# A chosen minimum direct gap for ZnCd2S3 (Imm2), reached by varying the pressure

The question is at what pressure the minimum direct gap of ZnCd2S3 (Imm2) equals 1.91 eV, give or take 0.01 eV. Each run is an r2SCAN+D4 calculation in the unnamed plane-wave code. Calculations can be done at 0, 1.5, 3 and 6 GPa and at no other setting.

The search begins at 0 GPa, with a result of 1.80 eV.

We started at the end of the range, and the result came out too low. That leaves settings on one side only. Next is 3 GPa, which gives 1.90 eV. Good enough. The search is finished.